### Progress on matching a set electron affinity among films that contain caesium

We have been working through 8 films that contain caesium to find one with an electron affinity of 2.1 eV, within 0.1 eV, by calculating the electron affinity of each candidate in turn with LDA in GPAW. Before these calculations, the crystal structures had been relaxed with PBEsol.

Previous calculations provide the band gap for all candidates, which are summarised in the table that follows.

| candidate | crystal structure | film | band gap (eV) |
|---|---|---|---|
| CsLuS2(11-20) | P6_3/mmc | 9.9 Å | 1.9 |
| CsTlICl(110) | P4mm | 10.2 Å | 2.6 |
| CsKPtC2(11-20) | – | 10 Å, Cs at the surface | 0.9 |
| CsHgSe(001) | – | 7 Å, Cs at the surface | 1.0 |
| Cs2RbKS6(010) | Cm | 7.6 Å | 1.5 |
| CsGaSe3(010) | P2_1/c | 12.8 Å | 1.8 |
| CsInSe3(100) | P2_1/c | 8.0 Å | 1.7 |
| CsKZn2P2(11-20) | – | 8 Å, Cs at the surface | 1.1 |

The selection was guided by the trend seen earlier for films that contain caesium, in which a larger band gap mostly comes with a larger electron affinity. The search opened with Cs2RbKS6(010), which gave 3.0 eV. That was higher than wanted, so the search continued with CsKPtC2(11-20), which has a smaller band gap at 0.9 eV. Its result was 1.4 eV. A linear estimate from the latest two points places the target at a band gap of about 1.2 eV, and CsKZn2P2(11-20), whose band gap of 1.1 eV is closest among those left, gave 2.1 eV. The calculation for CsKZn2P2(11-20) gave 2.1 eV, which satisfies the target of 2.1 eV. In total the search took three runs.